Selecting from crystals that contain indium by band gap

Using PBE in FLEUR MaX-R8.1, we calculate the band gap of 9 crystals that contain indium one by one until a value of 2.5 eV, within 0.1 eV, is found. For all candidates, the mean atomic mass is known in advance, as given in the following table.

\begin{tabular}{lrr}
\hline
candidate & structure & mean atomic mass (u) \\
\hline
GaIn3SbAs3 & Pm & 95.1 \\
Ga2InN3 & I4/mmm & 49.4 \\
Al2In2SbAs2P & Pmm2 & 73.3 \\
Sc5In3N8 & Pmm2 & 42.6 \\
Al3In & Cu3Au type & 48.9 \\
ScGa2InO6 & R3 & 39.5 \\
Y2InN3 & P-3m1 & 55.8 \\
KIn9Co2 & P6/mmm & 99.2 \\
In2Pt & antifluorite & 141.6 \\
\hline
\end{tabular}

For crystals that contain indium, earlier results indicate that the band gap is mostly smaller when the mean atomic mass is higher. The search makes use of this. The first candidate is Ga2InN3, with a band gap of 0.2 eV. This is too low, so a crystal with a lower mean atomic mass comes next: ScGa2InO6, whose mean atomic mass is 39.5 u. It gives 2.6 eV. No further crystals need to be examined, since this one meets the target within the tolerance.